The question is which biaxial strain in the (0001) plane gives Bi2Se3 (R-3m) a minimum direct gap of 0.336 eV, within 0.008 eV. Runs at several settings with r2SCAN+rVV10 in VASP 6.6.1 answer it. The crystal structures had been relaxed with PBE+D3(BJ) before these calculations. For reference, the available settings are 0, +1, +2 and +3 %, and no others.

The first run, at 0 %, gives 0.389 eV. A value above the target at the outermost setting leaves settings on one side only. The next, +1 %, yields 0.331 eV. This lies within the tolerance, so the search ends after two runs.